**Which pressure brings Si5Ge4C3 (P3m1) to the target volume per atom?**

At which pressure does the volume per atom of Si5Ge4C3 (P3m1) come to 16.014 Å³, within 0.050 Å³? We answer this with r2SCAN+D3(BJ) calculations in VASP 6.6.1. The workflow supports runs at 0, 2, 4 and 6 GPa and at no other settings.

The starting point is 0 GPa, with a result of 16.805 Å³. So far the result is too high. We know that pressure lowers the volume per atom, and that points the search toward 2 GPa. The run with 2 GPa gave 16.476 Å³. A linear estimate based on the last two runs gives about 4.8 GPa. The closest available choice is 4 GPa, which yields 16.181 Å³. From a straight line through the two latest points, the target should lie near 5.1 GPa. At 6 GPa, the nearest available setting, we get 15.912 Å³. No available setting meets the target. The neighbouring settings 4 GPa and 6 GPa bracket 16.014 Å³, yet both miss the tolerance. Of the two, 6 GPa comes closest at 15.912 Å³, and linear interpolation puts the target at about 5.2 GPa.

All of the runs mentioned above are gathered in the following table, in the order they were made.

| pressure (GPa) | volume per atom (Å³) |
|---|---|
| 0 | 16.805 |
| 2 | 16.476 |
| 4 | 16.181 |
| 6 | 15.912 |